The task was to find a crystal with a density of 5.884 g/cm³, within 0.100 g/cm³, among 14 crystals that contain titanium. Calculations used SevenNet-0 in SevenNet, one crystal after another. The mean atomic mass was already known for every candidate. It is listed below.

```
candidate   structure  mean atomic mass (u)
Ti4TaCN4         Imm2                    44
ZrTiO4           Pnc2                    34
La2TiCuS6       Fm-3m                    58
TiCo2Sn       Heusler                    71
BaTiB2O6          R-3                    30
Zr2HfTiO8         P-1                    45
HfTiSi2O8         I-4                    34
ZrTiGe2O6        I4mm                    38
BaSrTi2O6        P4mm                    42
Ti2Pd2SiGe     Pmn2_1                    68
HfTiV2O8         C222                    38
TiNbWN3          P3m1                    61
HfTiSi2O8        Pmmm                    34
TiGe2SnO8        Cmmm                    37
```

The choice followed earlier results for crystals that contain titanium. In these, the density was mostly higher where the mean atomic mass was higher.

A first calculation on TiCo2Sn gave a density of 8.365 g/cm³.

Too high. The next candidate needed a lower mean atomic mass. Zr2HfTiO8 had 45 u and gave 5.942 g/cm³.

That was within the tolerance, so this crystal was the one sought. No more crystals were tried.